## Which of the crystals that contain zinc has the effective electron mass we want

So we have 11 crystals that contain zinc to pick from. Target effective electron mass: 0.577 mₑ, tolerance 0.020 mₑ. Calculations are PBE in SIESTA 5.4.2, one crystal at a time. Structures first, then these numbers. The structures were relaxed with PBEsol.

Earlier calculations gave the minimum direct gap for every candidate. The table lists them.

| candidate | minimum direct gap (eV) |
|---|---|
| Mg2ZnCd4Se7 (R3m) | 1.13 |
| Mg6ZnCdO8 (P4/mmm) | 3.27 |
| MgZnCd2O4 (P3m1) | 0.43 |
| ScZn2Al3O8 (R-3m) | 3.77 |
| InGaZnO4 (R3m) | 1.35 |
| MgZn4O5 (I-4) | 1.38 |
| Zn3In2O6 (R3m) | 0.77 |
| MgZnSn2O6 (R3) | 2.17 |
| Mg2Zn2CdS5 (R3m) | 2.01 |
| Zn5CdTe5Se (P3m1) | 0.65 |
| LaScZnO4 (I4mm) | 1.69 |

In crystals that contain zinc, earlier results link the two. A larger minimum direct gap mostly means a larger effective electron mass. We let that steer the choice. First candidate: LaScZnO4. Result: 0.687 mₑ. Too high. So next we want a smaller minimum direct gap. That's Mg2ZnCd4Se7, at 1.13 eV. It gives 0.112 mₑ. Linear estimate: a minimum direct gap of about 1.58 eV. Closest remaining: MgZn4O5, at 1.38 eV. Value: 0.203 mₑ. So the search ends without a match. From what we have seen, and from the rule we used, the right crystal would have its minimum direct gap between 1.38 eV and 1.69 eV. No remaining candidate has that. The closest was LaScZnO4, with 0.687 mₑ.